# Density of CsRb3I2Br2 (I4/mmm) as a function of share of Rb replaced by K

Target: a density of 3.417 g/cm³ for CsRb3I2Br2 (I4/mmm), to within 0.020 g/cm³. Variable: share of Rb replaced by K. Calculations: vdW-DF, SIESTA 5.4.2. Calculations are available only at 0, 33.3, 66.7 and 100 %.

An initial calculation at 66.7 % gives 3.168 g/cm³.

The value falls short of the target. One run does not show which way to go, so the next is at 0 %, giving 3.420 g/cm³. This meets the target within the tolerance. No further runs were made.